Target for this search: a shear modulus of 25 GPa, within 5 GPa, among 9 crystals of space group P-3m1. Candidates are calculated in turn with PET-MAD-S 1.6 in UPET.

Each candidate's mean nearest-neighbour distance, taken from earlier calculations, appears in the following table.

```
candidate	mean nearest-neighbour distance (Å)
ZrMoN2	2.233
BaSrMg4As4	2.809
BaSrMg4P4	2.734
NaLiNb2O4	2.158
BaSrMg4Sb4	3.002
LiSbTe2	3.029
Cd2PbSe2S	2.845
HfMo3N4	2.195
Si2C	1.943
```

Guiding the choice is a rule from earlier results for crystals of space group P-3m1: as mean nearest-neighbour distance rises, shear modulus mostly falls.

A first calculation on LiSbTe2 yields 17 GPa. Since the result is too low, BaSrMg4Sb4 is chosen next for its smaller mean nearest-neighbour distance of 3.002 Å, and it gives 26 GPa. Being within the tolerance, this crystal concludes the search.